Wanted is the biaxial strain in the (100) plane at which the band gap of ZrHf3O8 (Pmm2) comes to 4.31 eV, give or take 0.01 eV. The answer comes from calculations with PBEsol in Quantum ESPRESSO. Runs are possible only at 0, +0.75, +1.5 and +2.25 %.

The first run, at 0 %, gives 4.44 eV. The first run used an end setting. Its result is too high. So the remaining candidates all lie on one side. The run at +1.5 % comes next. It yields 4.36 eV. Joined by a straight line, the last two runs reach the target at about +2.44 %. So the next run is at +2.25 %, the nearest setting available. It gives 4.31 eV. This lies within the tolerance. The search ends after three runs.

The following table gives all runs in sequence.

\begin{tabular}{lr}
\hline
strain (\%) & band gap (eV) \\
\hline
0 & 4.44 \\
1.5 & 4.36 \\
2.25 & 4.31 \\
\hline
\end{tabular}